## Finding a target ionisation energy among films with (110) faces

Among 15 films with (110) faces, one with an ionisation energy of 6.08 eV, within 0.10 eV, is sought. Calculations use HSE06 in VASP 6.6.1, for one candidate at a time. Before these calculations, the structures were relaxed with a different method, PBEsol.

The following table lists the band gap of the candidates. All values come from earlier calculations.

| candidate | crystal structure | film | band gap (eV) |
|---|---|---|---|
| InCuSe2(110) | I-42d | 4.1 Å | 2.15 |
| PbSe(110) | rock salt | 8.6 Å | 1.63 |
| Zn2TeSe(110) | – | 8 Å, Te at the surface | 2.61 |
| TiSnS4(110) | Imma | 5.0 Å | 1.60 |
| CsI(110) | CsCl type | 9.6 Å | 4.31 |
| AlP(110) | zinc blende | 5.8 Å | 1.04 |
| Ga2Cu2Te3Se(110) | – | 8 Å, Se at the surface | 1.73 |
| LuVO4(110) | I4_1/amd | 9.9 Å | 4.21 |
| KF(110) | – | 11 Å, K at the surface | 6.22 |
| ZnSe(110) | zinc blende | 10.0 Å | 2.94 |
| Pb2SeS(110) | P4/mmm | 6.0 Å | 1.99 |
| GaSb(110) | zinc blende | 13.0 Å | 1.08 |
| Si3Ge2(110) | C2/m | 7.7 Å, H-capped | 2.19 |
| YScN2(110) | P4/mmm | 7.0 Å | 1.10 |
| InAs(110) | zinc blende | 12.9 Å | 1.24 |

Earlier results for films with (110) faces show that those with a larger band gap mostly have a higher ionisation energy. This guides the choice of candidate.

TiSnS4(110) is calculated first. It gives 6.55 eV.

This lies above the target. We therefore try AlP(110), whose band gap is smaller, at 1.04 eV. Its result is 6.07 eV.

This is the crystal that was looked for. The search took two runs.